We used Quantum ESPRESSO with PBEsol to work out which biaxial strain in the (001) plane gave SiGe2CN4O2 (P1) a band gap of 3.628 eV, allowing 0.010 eV either way. Only the settings -3, -2, -1 and 0 % are admissible for the calculations.

We started at -2 % and got 3.784 eV. That was too high, and from one run we could not tell which way to move, so we ran a second one at -3 %. It gave 3.824 eV. That step went the wrong way, so we crossed to the other side and ran at -1 %. It gave 3.720 eV. The linear estimate from the last two runs put the target at about +0.8 %, so we went to 0 %, the nearest available setting. That gave 3.631 eV. So we had hit the target within the tolerance and stopped.